For MnNi6Pd (P4/mmm), the share of Ni replaced by Zn is sought at which the lattice parameter a comes to 3.574 Å, with a tolerance of 0.003 Å. The runs are PBEsol calculations performed in Quantum ESPRESSO. Runs can be performed at 0, 4.17, 8.33 and 16.67 % and at no other settings.

The initial run is made at 16.67 % and yields 3.613 Å.

The search began at an extreme of the available settings. The value obtained there was too high, which leaves only settings on one side. Of these, 4.17 % is taken next and gives 3.563 Å.

A linear estimate from the last two runs gives about 6.9 %. Since 8.33 % is the nearest available setting, it is used next, yielding 3.574 Å.

The target, 3.574 Å, is thus reached within the tolerance after three runs.